# Finding the strain along [001] under uniaxial stress that gives MnFeNi (I4mm) the wanted mean nearest-neighbour distance

The question addressed here is at which strain along [001] under uniaxial stress the mean nearest-neighbour distance of MnFeNi (I4mm) reaches 2.468 Å, within 0.001 Å, and calculations with UPET at the PET-OMat-S level are used to answer it. Because runs can be performed only at 0, +0.75, +1.5 and +2.25 %, the discussion that follows is confined to these settings.

The first run, at 0 %, gives 2.477 Å. A value that is too high at the very end of the range leaves only the settings on one side to be tried, and the search accordingly moved to +0.75 %, where the result was 2.471 Å.

The last step went in the right direction but not far enough, so the next run is made further on, at +1.5 %, giving 2.466 Å. The search ended without a suitable setting. The target of 2.468 Å lies between the results for +0.75 % and +1.5 %, which are neighbours among the available settings, but neither falls within the tolerance. The closer of the two is +1.5 %, with 2.466 Å, and a straight line between the two results reaches the target at about +1.20 %.